Finding the share of As replaced by N that gives GaAs (zinc blende) a target volume per atom

We look for the share of As replaced by N at which GaAs (zinc blende) has a volume per atom of 14.027 Å³, within 0.600 Å³, and run PBEsol calculations in VASP to find it. The data set contains runs at 0, 25, 50, 75 and 100 % only.

A first run at 0 % returns 22.715 Å³. A value that is too high at the outermost setting leaves only one direction open. The search therefore tries 25 % next and obtains 19.367 Å³.

The last two runs, joined by a straight line, point to about 65 %. The closest available setting, 75 %, gives 13.818 Å³. The result is close enough to the target, and no further run is needed.